The in-plane stress of Si5GeN8 (R-3m) should come to -6.818 GPa, give or take 1.000 GPa. We vary the biaxial strain in the (0001) plane and compute the in-plane stress with PET-OMat-S+D3(BJ) in UPET. Calculations exist for -1.5, -0.75, +0.75 and +1.5 % and for no other settings.

Starting at +0.75 % yields 5.513 GPa. The current value is too high, and more stretching needs more tensile stress. We therefore try -0.75 % and get -6.120 GPa. The run at -0.75 % gives -6.120 GPa, which meets the target of -6.818 GPa. In all, two runs were needed.